### Searching over pressure for a target change in volume per atom in Zr2Ge2TeO (P4mm)

At which pressure does the change in volume per atom of Zr2Ge2TeO (P4mm) come to -6.176 %, within 0.300 %? I answered this with MACE-MPA-0 calculations in MACE 0.3.16. Runs can be done at 2.5, 5, 7.5 and 10 GPa and at no other setting.

I started at 7.5 GPa, which gave -5.355 %.
The value is too high, and one run alone does not show the direction. A second run at 5 GPa gave -3.854 %.
A linear estimate from the last two runs points to about 8.9 GPa. I used 10 GPa, the closest available setting, and it gave -6.688 %.
No setting met the tolerance. The target of -6.176 % lies between the results for 7.5 GPa and 10 GPa, which are neighbouring settings, but neither result is close enough. The closer of the two is 10 GPa, at -6.688 %. A straight line between the two results reaches the target at about 9.0 GPa.

For reference, here are all of these runs in the order they were carried out.

| pressure (GPa) | change in volume (%) |
|---|---|
| 7.5 | -5.355 |
| 5 | -3.854 |
| 10 | -6.688 |